Target: a lattice parameter a of 4.130 Å for Sr2ZrSnO6 (P4/mmm), within 0.004 Å. Setting varied: pressure. Method: PBE in VASP 6.6.1. Keep in mind that the calculations are available at 0, 3, 6 and 9 GPa and at no other settings.

Run 1 is at 0 GPa and yields 4.156 Å. At this point the result is too high. It is known that pressure usually shortens the lattice parameters. Following that, the next run uses 3 GPa, and the value there is 4.128 Å. That result is close enough to the target, and the search ends.